The question here is at which biaxial strain in the (110) plane the strain normal to the plane of V3Co (Pm-3n) reaches −0.7 %, within 0.2 %. We answer it with MEAM calculations in LAMMPS. You can choose from -2, -1, +1 and +2 %. Other settings cannot be run.

We start at −2 % and get 1.8 %.
The result so far is too high. Since a crystal that is stretched in a plane usually gets thinner across it, the next run moves to −1 %, which gives 0.9 %.
Drawing a straight line through the last two points puts the target near +0.8 %. We run at +1 %, the closest setting we can use, and get −0.8 %.
Since the value is within the tolerance, the workflow stops at this point.

The runs described above are collected below in the order they were made.

| strain (%) | normal strain (%) |
|---|---|
| −2 | 1.8 |
| −1 | 0.9 |
| 1 | −0.8 |